For Ga2InN3 (Cm), a density of 6.292 g/cm³ is wanted, with a tolerance of 0.070 g/cm³. The share of Ga replaced by Sc is changed from run to run, and the density is calculated each time with MACE-MPA-0 in MACE. For this question, the settings at which runs can be carried out are 0, 25, 50, 75 and 100 %, and no others.

First, the calculation is run at 25 %, giving 5.795 g/cm³.

This value is too low. From a single run it cannot be told in which direction to go, so a second run is made at 0 %. It gives 6.301 g/cm³. The result is close enough to the target, 6.292 g/cm³, and no further runs are needed. In total, two runs were made.